The search covers 11 crystals of three elements, with a target basal-plane Drude plasma energy of 4.3 eV and a tolerance of 0.1 eV. The basal-plane Drude plasma energy of one candidate at a time is calculated with PBE in GPAW. The Fermi velocity of each candidate is known from earlier calculations and is listed below.

```
candidate,structure,mean Fermi velocity (×10⁵ m/s)
ZrWSi2,P-6m2,3.95
NbAlC2,R-3m,6.76
HfNbGe2,R-3m,3.93
CrMoC,P3m1,4.16
AlCuMo2,P4/mmm,5.51
ZrWC2,P-6m2,4.86
ZrWGe2,P-6m2,3.65
AlCuPt,P3m1,6.92
Ti2AlRu,P4/mmm,2.15
TiTaB2,R-3m,6.51
Al2NiAg,P-6m2,7.15
```

In earlier results for crystals of three elements, the basal-plane Drude plasma energy is mostly higher when the Fermi velocity is higher. This relation is used to select the next candidate.

1. Candidate 1 is CrMoC, and the result is 5.0 eV.
2. The value lies above the target, so ZrWGe2, whose Fermi velocity is lower at 3.65 ×10⁵ m/s, is calculated next. It gives 4.3 eV.

This matches the target within the tolerance, so this crystal is the one sought.